### Matching a target Young's modulus within crystals that contain tantalum

The question is which of 10 crystals that contain tantalum has a Young's modulus of 324.83 GPa, within 9.00 GPa. The Young's modulus is calculated with PET-OMat-S in UPET 0.3.1, one candidate at a time.

The mean nearest-neighbour distance of each candidate is known from earlier calculations. The values are listed below.

| candidate | structure | mean nearest-neighbour distance (Å) |
|---|---|---|
| Ta6AlPt | Pm-3 | 2.666 |
| Ta2ZnO6 | P4_2/mnm | 2.009 |
| Ta3NbN4 | C2/m | 2.214 |
| Ta3Nb3C2N4 | C2 | 2.106 |
| TaNbMo2O8 | P-1 | 2.024 |
| TaNb4C5 | P-6m2 | 2.278 |
| Ti2TaRu4Mo | P4/mmm | 2.687 |
| TaNbSbAs2P | Cm | 2.650 |
| Ta2WSi6 | C222 | 2.564 |
| TaMo3CN | Cm | 2.123 |

Guide for the search: earlier results for crystals that contain tantalum. In these, the Young's modulus is mostly lower where the mean nearest-neighbour distance is larger.

Run 1: Ti2TaRu4Mo. Result: 148.35 GPa. Since the value is too low, Ta3NbN4 follows. Its mean nearest-neighbour distance of 2.214 Å is smaller. The calculation gives 455.99 GPa. The value lies above the target. So the next candidate should have a larger mean nearest-neighbour distance. Ta2WSi6 is chosen, at 2.564 Å. Its result is 329.85 GPa. This is the crystal looked for. The search concludes.